We looked for the strain along [001] under uniaxial stress at which Sr2HfTiO6 (P4/mmm) has a minimum direct gap of 2.687 eV, to within 0.006 eV, using RPBE in GPAW. The structures used here had been relaxed beforehand with PBEsol. The possible settings were -1.2, 0, +1.2 and +2.4 %, and runs were restricted to these.

The search began at 0 %. The result was 2.656 eV. The value was below the target. Since the direction was not yet known, we tried +2.4 % next and got 2.563 eV. A linear estimate from the last two runs gave about -0.8 %. At -1.2 %, the nearest available setting, the result was 2.691 eV. That result met the target of 2.687 eV, and no further runs were made.